**Searching among crystals that contain indium for a prescribed maximum zone-centre phonon frequency without LO shift**

This search targets a maximum zone-centre phonon frequency without LO shift of 107.18 cm⁻¹, within 20.00 cm⁻¹, among 10 crystals that contain indium. Each candidate is calculated separately with SevenNet-0 in SevenNet 0.13.0. Known values of mean atomic mass for the candidates are as follows.

| candidate | structure | mean atomic mass (u) |
|---|---|---|
| AlIn3O6 | R3 | 46.7 |
| YSc2In2N5 | Immm | 47.8 |
| InNi3Sn3 | Cm | 92.4 |
| AlInCd3O6 | R3m | 52.3 |
| NaInO | half-Heusler | 51.3 |
| In2Se2S | Cm | 83.9 |
| Ga3InAs4 | Amm2 | 78.0 |
| Y2GaInO6 | P-6m2 | 45.8 |
| InCo4Bi | P-6m2 | 93.3 |
| In2PTe | R-3m | 97.1 |

The choice of the next candidate follows a trend seen in earlier results for crystals that contain indium: a higher mean atomic mass mostly accompanies a lower maximum zone-centre phonon frequency without LO shift. The search begins with NaInO. Its calculated maximum zone-centre phonon frequency without LO shift is 167.12 cm⁻¹. Since the value lies above the target, we choose AlInCd3O6, a crystal with a higher mean atomic mass (52.3 u). It returns 621.95 cm⁻¹. Against expectation, the value for AlInCd3O6 moved away from the target, showing that mean atomic mass is not all that counts. To lower the result, the search moves to a higher mean atomic mass with In2PTe (97.1 u), which gives 119.00 cm⁻¹. This is the crystal sought, and the search ends after three runs.